Suppose an ionisation energy of 6.0 eV is required, within 0.1 eV. Which of 10 sheets that contain antimony provides it? We calculate candidates one at a time, using the unnamed code with r2SCAN.

Earlier calculations give the following values of band gap for the candidates.

| candidate | band gap (eV) |
|---|---|
| Ga2Sb4Te9 | 0.464 |
| Bi2Sb2Te3S3 | 0.879 |
| Pb3BiSb5Te12 | 1.058 |
| Bi2Sb4Te6Se3 | 0.833 |
| Bi5SbTe2Se7 | 1.049 |
| BiSbTeSeS | 1.286 |
| Pb3Bi5SbTe12 | 1.264 |
| Sn3BiSb5Te12 | 0.816 |
| Y2Sb4Te9 | 1.221 |
| Ge3BiSb5Te12 | 0.914 |

Here we rely on earlier results for sheets that contain antimony, in which a larger band gap mostly goes together with a higher ionisation energy.

We begin with Pb3Bi5SbTe12 and obtain 5.5 eV.

Too low, then. Next is BiSbTeSeS, whose band gap of 1.286 eV is larger, and it yields 6.0 eV.

Here we have found the crystal in question, and no further run is needed.